**Screening the bulk modulus of crystals that contain strontium**

Among 15 crystals that contain strontium, we seek one whose bulk modulus is 118.53 GPa within 6.00 GPa, calculating candidates one by one with MACE-MPA-0 in MACE 0.3.16.

Earlier calculations provide the formation energy of all candidates, as summarized below.

```json
[
  {"candidate": "Sr2TiSnO6", "structure": "Fm-3m", "formation energy (eV/atom)": -2.8237},
  {"candidate": "BaSrHfNbO6", "structure": "Pmmm", "formation energy (eV/atom)": -3.1941},
  {"candidate": "SrTi3O6", "structure": "P4/mmm", "formation energy (eV/atom)": -2.8320},
  {"candidate": "SrCaCd2", "structure": "Heusler", "formation energy (eV/atom)": -0.3394},
  {"candidate": "Sr7Ca", "structure": "Fm-3m", "formation energy (eV/atom)": 0.0086},
  {"candidate": "Sr3HfRuO7", "structure": "I4mm", "formation energy (eV/atom)": -2.7464},
  {"candidate": "SrAl2SnO6", "structure": "R3", "formation energy (eV/atom)": -2.6477},
  {"candidate": "Sr2NbPbO6", "structure": "P4/mmm", "formation energy (eV/atom)": -2.3743},
  {"candidate": "Sr2TiIrO6", "structure": "P4/mmm", "formation energy (eV/atom)": -2.5154},
  {"candidate": "BaSrSb4O12", "structure": "P2/m", "formation energy (eV/atom)": -2.0927},
  {"candidate": "SrMgO2", "structure": "Pnma", "formation energy (eV/atom)": -2.7529},
  {"candidate": "SrTiO3", "structure": "R3m", "formation energy (eV/atom)": -3.2976},
  {"candidate": "SrCa3", "structure": "Cu3Au type", "formation energy (eV/atom)": 0.0123},
  {"candidate": "Sr2CaPbO", "structure": "P4/mmm", "formation energy (eV/atom)": -1.5367},
  {"candidate": "SrMgS2", "structure": "P4/mmm", "formation energy (eV/atom)": -1.6042}
]
```

The choice is guided by earlier results for crystals that contain strontium: in these, a higher formation energy mostly comes with a lower bulk modulus.

The search opens with SrMgS2, at 56.29 GPa.

With the result below the target, the search moves to a lower formation energy and takes Sr2TiSnO6 (−2.8237 eV/atom), which gives 153.43 GPa.

A straight line through the last two results puts the target at a formation energy of about −2.3856 eV/atom. Of the remaining candidates, Sr2NbPbO6 comes nearest with −2.3743 eV/atom and gives 114.39 GPa.

This is the crystal sought, and the search ends.